Matching a target shear modulus within crystals that contain aluminium

To find a crystal among 12 crystals that contain aluminium with a shear modulus of 42 GPa to within 5 GPa, sequential PET-MAD-S 1.6+D3(BJ) calculations were carried out in UPET 0.3.1.

For each candidate, the formation energy had been obtained in earlier calculations. These values are shown below.

```json
[
  {"candidate": "AlGa4Sb3AsP", "structure": "Cm", "formation energy (eV/atom)": -0.296},
  {"candidate": "AlCuTeS", "structure": "P-4", "formation energy (eV/atom)": -0.658},
  {"candidate": "Al4RuOs", "structure": "C2/m", "formation energy (eV/atom)": -0.690},
  {"candidate": "ZnAlBS4", "structure": "I-4", "formation energy (eV/atom)": -0.983},
  {"candidate": "Al2Ga2InP5", "structure": "Cm", "formation energy (eV/atom)": -0.557},
  {"candidate": "Sc4AlGaIn2N8", "structure": "Cm", "formation energy (eV/atom)": -1.336},
  {"candidate": "AlCd2AgS4", "structure": "I-42m", "formation energy (eV/atom)": -0.916},
  {"candidate": "AlN", "structure": "wurtzite", "formation energy (eV/atom)": -1.690},
  {"candidate": "Sc4AlGaN6", "structure": "Pmmm", "formation energy (eV/atom)": -1.779},
  {"candidate": "Al2GaIn9Te3Se9", "structure": "P31m", "formation energy (eV/atom)": -0.603},
  {"candidate": "YAlInN3", "structure": "P3m1", "formation energy (eV/atom)": -1.050},
  {"candidate": "AlGa4As5", "structure": "R3m", "formation energy (eV/atom)": -0.475}
]
```

Candidates were chosen according to earlier findings for crystals that contain aluminium, in which a higher formation energy mostly accompanied a lower shear modulus. The search started with Sc4AlGaN6 and obtained 156 GPa. Since the value exceeded the target, the next candidate was chosen with a higher formation energy. The calculation for Al4RuOs (-0.690 eV/atom) yielded 129 GPa. The value lay above the target, and the search moved to a higher formation energy. The candidate AlGa4Sb3AsP, with a formation energy of -0.296 eV/atom, gave 36 GPa. A linear estimate from the last two results indicated a formation energy of about -0.321 eV/atom. The nearest remaining candidate, AlGa4As5 (-0.475 eV/atom), yielded 41 GPa. This value fell within the tolerance, so the crystal was accepted and the search was concluded.